The task is to find, among 11 crystals that contain cadmium, a crystal with a shear modulus of 35.44 GPa give or take 1.00 GPa. We work through the candidates one by one, using PBE in Quantum ESPRESSO. From earlier calculations, we already know the formation energy of each candidate. The table below lists these values.

```
candidate	structure	formation energy (eV/atom)
Zn3CdSe4	P-43m	-0.67
CdTe	rock salt	-0.29
ZnIn4CdO8	F-43m	-1.47
BeCd2SeS2	P3m1	-0.65
MgCdSeS	Pmm2	-0.98
Cd4PTe2Br	Pmm2	-0.41
MgCd2Te2S	Imm2	-0.68
MgZn2CdO4	Cm	-1.59
Cd4SiSnO8	F-43m	-1.43
Mg3Zn2CdSe6	P3m1	-0.95
Mg3CdO4	Pm-3m	-2.14
```

When choosing among crystals that contain cadmium, it helps that a higher formation energy has mostly gone with a lower shear modulus in earlier results for such crystals. We let this guide the search.

1. Starting with ZnIn4CdO8, we find a shear modulus of 48.81 GPa.
2. We are too high, which points to a crystal with a higher formation energy. With −0.98 eV/atom, MgCdSeS fits, and it gives 16.85 GPa.
3. Joining the last two results with a straight line points to a formation energy of about −1.27 eV/atom. Among the remaining crystals, Cd4SiSnO8 is closest with −1.43 eV/atom. It yields 35.73 GPa.

That makes this crystal the one we wanted, and the search is done.